In this example we ask which of 11 gallium-doped crystals has a change in volume per atom of -1.16 %, within 0.10 %. The change in volume per atom is calculated for one candidate at a time, using PBEsol in VASP 6.6.1. Before we begin, it is helpful to see the distance to the site's neighbours of each candidate. The values in the table come from earlier calculations.

| candidate | crystal structure | defect | mean distance to neighbours (Å) |
|---|---|---|---|
| TiO2 | P4_2/mnm | Ga-doped, cell of 24 atoms | 1.983 |
| MgZn2O3 | R3 | Ga-doped, cell of 24 atoms | 1.891 |
| La4Pb3 | I-43d | Ga-doped, cell of 28 atoms | 3.305 |
| TaAlOs2 | Heusler | Ga-doped, cell of 32 atoms | 2.685 |
| GeSn | R-3m | Ga-doped, cell of 28 atoms | 2.522 |
| Si3Sn | P3m1 | Ga-doped, cell of 36 atoms | 2.386 |
| MgZn4CdO6 | Pmm2 | Ga-doped, cell of 24 atoms | 1.886 |
| Al3InNi4 | Im-3m | Ga-doped, cell of 32 atoms | 2.447 |
| MgZnCdO3 | P3m1 | Ga-doped, cell of 24 atoms | 2.059 |
| TiAl | Pmmm | Ga-doped, cell of 24 atoms | 2.848 |
| WSiC2 | P3m1 | Ga-doped, cell of 32 atoms | 1.997 |

It helps to know a trend seen in earlier results for gallium-doped crystals: a larger distance to the site's neighbours usually comes with a smaller change in volume per atom. We rely on this trend when picking candidates. Our starting candidate is Ga-doped GeSn, whose change in volume per atom is found to be -1.72 %. Because this is too low, the next run is for Ga-doped Si3Sn, a crystal with a smaller distance to the site's neighbours (2.386 Å). It yields -1.23 %. Since the value lies within the tolerance, this is the crystal we set out to find. In total the search required two runs.